Calculations with PBEsol in VASP are used to find the pressure that brings the lattice parameter a of ZrB2 (P6/mmm) to 3.1571 Å, within 0.0020 Å. Calculations can be done at 0, 2.5, 5, 7.5 and 10 GPa and at no other setting.

Starting at 5 GPa, the result is 3.1375 Å. It is known that pressure usually shortens the lattice parameters. With the current value too low, the search continues at 0 GPa, which yields 3.1565 Å. This agrees with 3.1571 Å to within the tolerance, and the search is complete.